We search 11 crystals with the cubic perovskite structure for a minimum direct gap of 2.697 eV, within 0.090 eV. One candidate is calculated at a time, with r2SCAN+rVV10 in the unnamed plane-wave code.

Below is the formation energy for each candidate. These values come from earlier calculations.

| candidate | formation energy (eV/atom) |
|---|---|
| HfPbO3 | -2.778 |
| TiGeO3 | -2.166 |
| PbZrO3 | -2.712 |
| PbTiO3 | -2.589 |
| SnPbO3 | -1.625 |
| LaAlO3 | -3.695 |
| BaTiO3 | -3.488 |
| YAlO3 | -3.601 |
| NaMgF3 | -3.493 |
| TiSnO3 | -2.425 |
| SrTiO3 | -3.532 |

In earlier results for crystals with the cubic perovskite structure, the formation energy and the minimum direct gap mostly move in opposite directions. A higher formation energy points to a smaller minimum direct gap. This guides the search. We start with BaTiO3. It gives 2.286 eV. The result is below the target. Next is LaAlO3, whose formation energy is lower, at -3.695 eV/atom. It gives 4.104 eV. The last two results give a linear estimate: a formation energy of about -3.535 eV/atom. Of the candidates left, SrTiO3 is closest, at -3.532 eV/atom. It gives 2.635 eV. This crystal is the match. The search took three runs.